# Crystals that contain oxygen: looking for a chosen elastic constant C44

Using r2SCAN+D3(BJ)-ATM in the unnamed plane-wave code, we go through 14 crystals that contain oxygen one by one, looking for an elastic constant C44 of 21.2 GPa within 4.0 GPa. Earlier calculations give the volume per atom of each candidate, listed below.

| candidate | structure | volume per atom (Å³) |
|---|---|---|
| SnSiO4 | F-43m | 22.146 |
| ScInO3 | R3c | 12.155 |
| KBa4Bi3O | I4/mcm | 37.678 |
| Ba2NbAlO6 | P4/mmm | 12.790 |
| LaLuSc2O6 | R3 | 12.947 |
| LaSc2BiO6 | R3 | 13.420 |
| La2YAl3O9 | P-3m1 | 10.507 |
| TiSiO4 | F-43m | 20.402 |
| KBa4P3O | I4/mcm | 29.123 |
| IrO2 | rutile | 10.568 |
| LaTaGe2O8 | I-4m2 | 12.601 |
| SiGeO4 | P-42_1m | 8.485 |
| ZrSiO4 | P-42_1m | 10.125 |
| Zn2SnO4 | spinel | 11.444 |

Earlier results for crystals that contain oxygen show that those with a larger volume per atom mostly have a lower elastic constant C44, which helps choose where to look next.

1. We start with Zn2SnO4, which gives an elastic constant C44 of 82.8 GPa.
2. Being too high, this points towards a larger volume per atom. The candidate SnSiO4, with a volume per atom of 22.146 Å³, gives 38.5 GPa.
3. Drawing a straight line through the last two points, the target should sit at a volume per atom near 26.325 Å³. The closest remaining candidate is KBa4P3O at 29.123 Å³, which gives 19.6 GPa.

This crystal meets the requirement, which finishes the search after three runs.